To find a crystal among 9 crystals of the CsCl type that contain molybdenum whose maximum zone-centre phonon frequency without LO shift equals 312.88 cm⁻¹ within 7.00 cm⁻¹, we calculated the maximum zone-centre phonon frequency without LO shift candidate by candidate using PBEsol in VASP 6.6.1. The following table gives, for each candidate, the mean nearest-neighbour distance known from earlier calculations.

| candidate | mean nearest-neighbour distance (Å) |
|---|---|
| TaMo | 2.768 |
| TiMo | 2.706 |
| NiMo | 2.561 |
| VMo | 2.631 |
| NbMo | 2.766 |
| MgMo | 2.780 |
| CoMo | 2.564 |
| AuMo | 2.764 |
| WMo | 2.722 |

Since earlier results for crystals of the CsCl type that contain molybdenum show that a higher maximum zone-centre phonon frequency without LO shift is mostly found where the mean nearest-neighbour distance is larger, the search was directed accordingly.

The search started with VMo, whose maximum zone-centre phonon frequency without LO shift comes out as 300.71 cm⁻¹. As the value lies below the target, the search continued with TiMo, which has a larger mean nearest-neighbour distance of 2.706 Å and gives 248.91 cm⁻¹. The value for TiMo departs further from the target, against the expected trend, so the mean nearest-neighbour distance evidently does not determine the outcome on its own. We nevertheless continued the search. As the value lies below the target, the search continued with TaMo, which has a larger mean nearest-neighbour distance of 2.768 Å and gives 229.23 cm⁻¹. Contrary to the rule of thumb, the result for TaMo moved away from the target, indicating that the mean nearest-neighbour distance is not the sole factor, and the search continued with the remaining candidates. As the value lies below the target, the search continued with MgMo, which has a larger mean nearest-neighbour distance of 2.780 Å and gives 313.26 cm⁻¹. For MgMo, we obtain 313.26 cm⁻¹, which meets the target, so no further candidates were calculated beyond the four runs already made.